The question here is at which biaxial strain in the (001) plane the density of Mg2ZnCdO4 (Pm) reaches 4.57 g/cm³, within 0.01 g/cm³, and we answer it with MACE-MPA-0 calculations in MACE. What we have to work with is a fixed set of settings, namely -0.8, 0, +0.8 and +1.6 %.

We start at +1.6 %, which gives 4.46 g/cm³. What we have so far is too low. Physics helps here: stretching a crystal usually lowers its density. Following that, the next setting is 0 %, and it gives 4.53 g/cm³. Drawing a straight line through the last two points puts the target near -0.91 %, so we go to -0.8 %, the closest available setting, and get 4.57 g/cm³. So we have hit the target of 4.57 g/cm³ within the tolerance, and it took three runs in total.